The search described below seeks the pressure at which WSe2 (P6_3/mmc) has a band gap of 1.046 eV, within 0.020 eV, with every run done with HSE06@PBE in GPAW. Each structure entered these calculations after a prior relaxation with rev-vdW-DF2. Runs are available at 0, 2, 4 and 6 GPa and at no other settings, which means the setting in question can only be one of these.

The first run, at 0 GPa, gives 1.394 eV. With the first run placed at an extreme setting and its result too high, the remaining choices all lay on one side of it. The search therefore continued with 4 GPa, and the result there was 1.141 eV.

A linear estimate from the last two results places the target near 5.5 GPa. The closest setting available is 6 GPa, where the value is 1.056 eV. This satisfies the tolerance, and the search is complete.